## Selecting one of the crystals of space group C2/m by band gap

This section records a search among 12 crystals of space group C2/m for one with a band gap of 0.542 eV, within 0.100 eV. Each candidate was calculated in turn with PBE in SIESTA 5.4.2. All calculations start from structures that I relaxed earlier with PBEsol. The mean atomic mass of each candidate is already known and is listed below.

| candidate | mean atomic mass (u) |
|---|---|
| ScGaO3 | 33 |
| Sr2MgB2S6 | 38 |
| Y6ScInN8 | 50 |
| AlCo2Ni | 51 |
| Li2AlGaO4 | 22 |
| Ga2O3 | 37 |
| ZrHfAu4 | 176 |
| YAl6GaN8 | 27 |
| TiTa2CrW2 | 138 |
| Sc5InN6 | 35 |
| Co3Pd2PtO6 | 57 |
| MgHg2 | 142 |

For crystals of space group C2/m, earlier results indicate that a higher mean atomic mass mostly goes with a smaller value of band gap, and I chose the candidates with this in mind.

For the first candidate, ScGaO3, the band gap is 3.499 eV. Too high, so I looked for a higher mean atomic mass and took TiTa2CrW2 (138 u). The result is 0.000 eV. Since the result is too low, the next candidate has a lower mean atomic mass. I chose Co3Pd2PtO6 (57 u), which gives 0.000 eV. The result lies below the target, so the next candidate was Sr2MgB2S6, with a lower mean atomic mass of 38 u. Its result is 1.532 eV. A straight line through the last two results puts the target at a mean atomic mass of about 50 u. Of the remaining candidates, Y6ScInN8 comes closest (50 u), and it gives 0.478 eV. I stopped at Y6ScInN8, which gives 0.478 eV and so meets the target.